## Which strain along [100] under uniaxial stress gives SiGe2Pb (Pmm2) the wanted transverse strain

Here is how I found the strain along [100] under uniaxial stress at which SiGe2Pb (Pmm2) has a transverse strain of 0.483 %, to within 0.050 %. All runs were done with PET-MAD-S 1.6 in UPET. Runs are possible only at -1.6, -0.8, +0.8 and +1.6 %, so that is the set of settings to choose from.

At +0.8 %, the first calculation came out at −0.236 %. The value so far was too low, and since a crystal that is stretched in one direction usually shrinks across it, the next setting had to lie on the side that corrects this. I chose −1.6 %, which gave 0.476 %. Since this lies within the tolerance, the search was complete after two runs.